I am searching 14 point defects in crystals that contain tin for a change in volume per atom of 4.4 %, within 0.2 %, calculating one candidate at a time with PBE+D3(BJ) in VASP 6.6.1.

I collected the distance to the site's neighbours of the candidates from earlier calculations:

| candidate | crystal structure | defect | mean distance to neighbours (Å) |
|---|---|---|---|
| ZrHfSnSe6 | P3m1 | As-doped, cell of 36 atoms | 2.662 |
| SnSe2 | P6_3mc | Nb-doped, −3% biaxial strain in the (0001) plane, cell of 24 atoms | 2.611 |
| ReMoSn2S8 | Pmm2 | Bi-doped, cell of 24 atoms | 2.737 |
| PtSnSe3S | P3m1 | P-doped, cell of 24 atoms | 2.611 |
| TaSnSe4 | P-3m1 | 6.25% As | 2.588 |
| PtSn3S8 | C2/m | Sb-doped, cell of 24 atoms | 2.930 |
| ZrSnS4 | P3m1 | 25% Sb | 3.059 |
| Sn4TeS7 | P3m1 | 25% Al | 2.434 |
| GeSnSe3S | P3m1 | Ta-doped, −1.6% biaxial strain in the (0001) plane, cell of 24 atoms | 2.534 |
| HfSn3SeS7 | Pm | Al-doped, cell of 24 atoms | 2.482 |
| HfSn2S6 | C2/m | P-doped, cell of 27 atoms | 2.594 |
| ReSnSeS3 | P3m1 | Al-doped, cell of 24 atoms | 2.506 |
| TiSn2Se5S | P3m1 | Sb-doped, cell of 36 atoms | 3.007 |
| NbSnS4 | P-3m1 | Te-doped, cell of 24 atoms | 2.819 |

From what I have seen before for point defects in crystals that contain tin, the distance to the site's neighbours and the change in volume per atom tend to rise together. I pick candidates on that basis. The first candidate is Sn4TeS7 with 25% Al, and its change in volume per atom comes out as -6.5 %. Below target. Next candidate: ZrSnS4 with 25% Sb, distance to the site's neighbours 3.059 Å, which is larger. It gives 4.3 %. Good enough: this crystal meets the target, and it took two runs.